### Tuning the volume per atom of GaIn2Se2S (Cm) through the share of In replaced by Al

I wanted to find the share of In replaced by Al at which GaIn2Se2S (Cm) has a volume per atom of 23.77 Å³ (tolerance 0.20 Å³), so I ran SIESTA with PBE+D3(BJ) at several settings. Any run I do has to be at one of 0, 25, 50, 75 and 100 %, as no other settings are possible.

At 50 %, the first result was 25.27 Å³.

The value was above the target. Since a single run doesn't show the direction, I made a second one at 0 %, which gave 27.15 Å³.

From a linear estimate based on the last two results, the target should lie near 90 %. I ran the closest available setting, 100 %, and got 23.79 Å³.

Close enough to the target, so I stopped here.